# Searching films with (10-10) faces for a target ionisation energy

The search covers 8 films with (10-10) faces. The goal is an ionisation energy within 0.07 eV of 9.37 eV, computed with HSE06 in the unnamed code for one candidate after another. The calculations start from structures that had already been relaxed with r2SCAN.

Earlier calculations give the band gap of each candidate:

```
candidate          crystal structure              film  band gap (eV)
AlP(10-10)                  wurtzite            10.0 Å            2.6
GaIn5N6(10-10)                  P31m            10.4 Å            1.3
MoBiF6(10-10)                    R-3             4.9 Å            3.2
Ge(10-10)                   P6_3/mmc  13.9 Å, H-capped            1.2
Sc2InN3(10-10)                 P-3m1             8.4 Å            0.8
CdCN2(10-10)                    R-3m             6.1 Å            1.6
In6SbAs2P3(10-10)               P31m             6.5 Å            1.5
ThNa2F6(10-10)                 P-62m            20.7 Å            8.6
```

Earlier calculations on films with (10-10) faces show band gaps and ionisation energies rising mostly together: a larger band gap tends to come with a higher ionisation energy. The search relies on this.

The first calculation, for GaIn5N6(10-10), gives an ionisation energy of 5.69 eV. To raise the value, the next choice has a larger band gap: MoBiF6(10-10), with 3.2 eV, giving 6.34 eV. This is too low, so the next candidate has a larger band gap: ThNa2F6(10-10), at 8.6 eV. It gives 9.39 eV. That matches the target of 9.37 eV, and the search among the crystals stops here.